Our question is at what biaxial strain in the (0001) plane the density of AlFeBi2O6 (R3) reaches 8.118 g/cm³, allowing a tolerance of 0.010 g/cm³. To answer it, we run calculations with MACE-MPA-0 in MACE. Only -0.75, 0, +0.75 and +1.5 % are available as settings for the runs, and any answer must be chosen from among them.

We begin with a first run at +1.5 %, which gives 7.836 g/cm³. Because the current value is too low, we need to push it the other way. Here a basic physical fact helps: stretching a crystal usually lowers its density. Following it, we choose +0.75 % and obtain 7.929 g/cm³. Using a straight line through the last two points, we estimate that the target lies at about -0.77 %. The run at -0.75 %, the nearest available setting, yields 8.114 g/cm³. That result is close enough to the target, 8.118 g/cm³, and the search ends after three runs.